Which of 9 crystals that contain calcium has a formation energy of -1.75 eV/atom, within 0.08 eV/atom? To find out, the formation energy is calculated with r2SCAN in VASP for one candidate at a time. The following table gives the mean nearest-neighbour distance for each candidate. All values come from earlier calculations.

| candidate | structure | mean nearest-neighbour distance (Å) |
|---|---|---|
| Ca4H3F5 | P-43m | 2.36 |
| Ca3ZnO4 | Cmmm | 2.31 |
| Ca2HfO4 | I4/mmm | 2.08 |
| SrCaSn2O6 | Fm-3m | 2.19 |
| CaHgF4 | P4/nmm | 2.38 |
| CaMg2Sb2 | P-3m1 | 2.93 |
| CaAgAs | P6_3/mmc | 2.79 |
| Ca2AlBiO6 | Fm-3m | 2.07 |
| Ca4BiSbO | Cmcm | 2.70 |

To guide the choice, we rely on earlier results for crystals that contain calcium: in these, a larger mean nearest-neighbour distance is mostly found together with a higher formation energy.

The search opens with Ca2HfO4, which gives -3.47 eV/atom. This is too low, so the next candidate should have a larger mean nearest-neighbour distance. We take Ca4BiSbO, with a mean nearest-neighbour distance of 2.70 Å, and obtain -1.80 eV/atom. This value lies within the tolerance of the target, so this crystal is the one we were looking for.